The mean nearest-neighbour distance of Pd (fcc) as a function of the thickness of a film with (001) faces

For Pd (fcc), the aim is a mean nearest-neighbour distance of 2.775 Å, within 0.001 Å, and the quantity to be varied is the thickness of a film with (001) faces. The calculations were carried out at the PET-OMat-S level in UPET 0.3.1. Calculations are, however, available only at 5.9, 9.8, 13.8 and 17.7 Å, so the answer must be drawn from these settings alone.

We begin at 13.8 Å, which gives 2.778 Å.

The result lies above the target, but one run cannot indicate the direction to move. A second run at 17.7 Å gives 2.780 Å.

Since the previous step led away from the target, the setting is taken to 9.8 Å on the other side, where the result is 2.775 Å.

The result lies within the tolerance, so no further runs are needed.